Question: which biaxial strain in the (0001) plane gives Li8HfO6 (R-3) a volume per atom of 9.03 Å³, to within 0.02 Å³? Runs with UPET 0.3.1 at the PET-OMAD-S level settle it. The calculations are limited to 0, +1.2, +2.4 and +3.6 %.

At 0 %, the starting value is 8.73 Å³. +1.2 % is run next, because the value is too low and stretching a crystal usually gives it more volume. It gives 8.88 Å³. A straight line through the last two runs reaches the target near +2.4 %. The nearest available setting, +2.4 %, gives 9.03 Å³. The result is within tolerance, which ends the search after three runs.

The runs described above, in sequence:

```
strain (%)	volume per atom (Å³)
0	8.73
1.2	8.88
2.4	9.03
```